**Matching a target mean nearest-neighbour distance within a set of crystals of space group I4mm**

Which of 14 crystals of space group I4mm has a mean nearest-neighbour distance of 3.0051 Å, within 0.0400 Å? The mean nearest-neighbour distance is calculated with rSCAN in VASP 6.6.1 for one candidate at a time. The mean atomic mass of each candidate is already known:

| candidate | mean atomic mass (u) |
|---|---|
| Ba2Ca2BiSbS | 102.52 |
| NbW2Si5Ge | 74.85 |
| TiSnPb2O6 | 67.70 |
| Ca2Pb2BiSbS | 122.48 |
| EuNiGe3 | 85.71 |
| W2MoSi5Ge | 75.19 |
| BaSr2CaSb2O | 87.45 |
| AlInO2 | 43.45 |
| EuRhGe3 | 94.55 |
| BaCa3Sb2O | 73.87 |
| ZrTiPb2O6 | 64.95 |
| WSiGe | 94.85 |
| ZrTiGe2O6 | 38.03 |
| LaFeGe3 | 82.53 |

The choice relies on earlier results for crystals of space group I4mm: where the mean atomic mass is higher, the mean nearest-neighbour distance is mostly larger.

1. The search begins with W2MoSi5Ge, which gives 2.5891 Å.
2. That is too low. Next comes a crystal with a higher mean atomic mass: Ba2Ca2BiSbS, at 102.52 u. It gives 3.0295 Å.

This crystal satisfies the search for 3.0051 Å. Total: two runs.